So for InS (single layer), we're looking for the strain along the line at right angles to a shortest lattice vector under uniaxial stress where the minimum direct gap comes out at 1.84 eV, within 0.01 eV. The runs are PBE, done in FLEUR. The geometries here were relaxed with PBEsol first. These calculations used them as they were. The choices are 0, +0.8, +1.6 and +3.2 %. Those are the only settings we can run.

Let's begin at +1.6 %. We get 1.96 eV. The value is too high. To see which way it moves, we need a second run. At +0.8 % it's 2.01 eV. Put a straight line through those two points. The target sits at roughly +3.52 %. We run +3.2 %, the nearest setting, and get 1.84 eV. This one is within the tolerance. So we are finished. It took three runs.